We sought the biaxial strain in the (0001) plane at which the density of FeSn (P6/mmm) reaches 7.660 g/cm³ to within 0.020 g/cm³, using PBE calculations in Quantum ESPRESSO. Runs are available at -1.2, 0, +1.2 and +2.4 % and at no other settings.

At 0 %, the initial run gave a value of 7.962 g/cm³.

It is known that stretching a crystal usually lowers its density. With the current value too high, the search moved to +1.2 %, where the result was 7.814 g/cm³.

A linear estimate based on the last two runs places the target near +2.4 %. We therefore calculated at +2.4 %, the closest available setting, and obtained 7.670 g/cm³.

The result is within the tolerance, and no further runs were needed. In total the search took three runs.